Finding the biaxial strain in the (001) plane that gives NiPtW2 (Pmmm) a target density

This search asks which biaxial strain in the (001) plane gives NiPtW2 (Pmmm) a density of 17.879 g/cm³, within 0.020 g/cm³. The calculations are done with PBEsol in VASP. Runs can be done at 0, +0.5, +1 and +1.5 %, but not at any setting in between or beyond.

We start at 0 % and get 18.253 g/cm³. Physics helps here: stretching a crystal usually lowers its density. As the current value is too high, we move to +1 %. The result is 18.002 g/cm³. From a straight line through the two latest results, the target should be reached at about +1.49 %. Running at +1.5 %, the nearest option, gives 17.874 g/cm³. This result is close enough, so no further runs are needed.

Here is the full list of runs, kept in the order in which we made them.

| strain (%) | density (g/cm³) |
|---|---|
| 0 | 18.253 |
| 1 | 18.002 |
| 1.5 | 17.874 |